At what strain along [11-20] under uniaxial stress does LaH2F (P6/mmm) reach a volume per atom of 16.88 Å³, to within 0.02 Å³? Calculations with PBEsol in the unnamed code can settle this. You can't pick an arbitrary value here. Runs are possible only at -3, -2, -1 and 0 %.

A first calculation at 0 % comes out at 17.15 Å³.

The value so far is too high. Since stretching a crystal usually gives it more volume, the next setting to try is -1 %, and that gives 17.03 Å³.

A straight line through the last two runs reaches the target at about -2.3 %. The nearest available setting is -2 %, which gives 16.92 Å³.

The direction was right, but the change was too small. Going further, to -3 %, gives 16.81 Å³.

So the search finishes without a setting that works. The target 16.88 Å³ lies between the values for the adjacent settings -3 % and -2 %, and neither is within tolerance. -2 % is the nearer of the two at 16.92 Å³. Drawing a straight line between them gives an estimate of about -2.4 %.